Which of these 14 crystals of space group Pm that contain germanium has a shear modulus of 68.41 GPa, within 2.00 GPa? We calculate the shear modulus for one candidate at a time, using MACE-MPA-0 in MACE.

Here is the formation energy for each candidate, as found in earlier calculations:

```
candidate      formation energy (eV/atom)
ZrSi3GeSnN8                         -0.60
Ni2PtRuGe4                          -0.34
TiNi2PdGe4                          -0.30
TiNi3Si3Ge                          -0.37
Pd5Pt3Ge8                           -0.47
Si4GePbN8                           -0.52
CoPdPt2Si2Ge2                       -0.52
SiGePbN4                             0.00
PtIrSiGe                            -0.55
CoNi2PdGe4                          -0.31
Pt2Ir2SiGe3                         -0.49
CoRu3Si2Ge2                         -0.40
Ge2BiSb3Te8                         -0.03
V5Ni4Pt4Ge3                         -0.32
```

Earlier results tell us something useful about crystals of space group Pm that contain germanium: when the formation energy is higher, the shear modulus is mostly lower. This guides which candidate we pick.

We start with Ni2PtRuGe4. Its shear modulus comes out as 51.03 GPa. Too low. So we look for a lower formation energy and choose Pt2Ir2SiGe3, at -0.49 eV/atom. Its result is 67.64 GPa. This crystal meets the target of 68.41 GPa, so no more candidates need to be checked. In total the search took two runs.